The aim was to find the thickness of a film with (10-10) faces at which the ionisation energy of GaSb (wurtzite) reached 4.50 eV, within 0.02 eV. This was determined by calculations with PBEsol in GPAW. No settings other than 3.7, 7.5, 11.2 and 14.9 Å could be used for the runs.

The first run, at 14.9 Å, gave 4.47 eV.
Since the first run already lay at an end of the range and fell below the target, the remaining choices lay on a single side. The search moved to 7.5 Å, where the result was 4.59 eV.
The results at 7.5 Å and 14.9 Å bracketed the target. A run at 11.2 Å, which lay between them, gave 4.51 eV.
As this was within the tolerance, the search stopped at that point.